Crystals of space group Pm: which one has the wanted mean nearest-neighbour distance

The target is a mean nearest-neighbour distance of 1.9775 Å, with a tolerance of 0.0300 Å. There are 12 crystals of space group Pm to choose from. Each mean nearest-neighbour distance comes from a PBEsol calculation in VASP 6.6.1. Each candidate has a known mean atomic mass. These values are listed here.

```
candidate     mean atomic mass (u)
K2Y2SO3                       42.0
MgGa2SnN4                     42.3
In6As5P                       91.2
Pd2Pt2Si3Ge                   95.0
Ni3Sn2BiSb                   106.3
Ga2In2AsN3                    60.8
Al2Ga2Sb3N                    71.6
Al3Ga3In2N8                   39.5
Li4H8Br3ClO4                  18.7
Zn2CdGeO4                     47.5
ZnGeO2                        42.5
Mg3Al2Si3N8                   20.2
```

Candidates are chosen with one trend in mind. In earlier results for crystals of space group Pm, those with a higher mean atomic mass mostly show a larger mean nearest-neighbour distance.

The first crystal tried is Al3Ga3In2N8, with a mean nearest-neighbour distance of 1.9363 Å. This lies below the target. Next is MgGa2SnN4, whose mean atomic mass is higher, at 42.3 u. Its result is 1.9632 Å. This crystal is the one that was searched for.